The aim is a lattice parameter c of 6.2864 Å (tolerance 0.0010 Å) for GaAlP2 (P3m1), to be reached by varying the share of P replaced by Se. Calculations use PET-OMAD-S+D3(BJ) in UPET. Calculations are available only at 0, 2.78, 5.56 and 12.5 %.

The search begins at 5.56 %, with a result of 6.2918 Å. The value is too high. To learn which way to move, a second run at 12.5 % is made, giving 6.3033 Å. Linear estimation from the two latest runs gives about 2.3 %. The nearest available setting is 2.78 %, which returns 6.2858 Å. With 6.2858 Å at 2.78 %, the target is reached. In total, three runs were needed.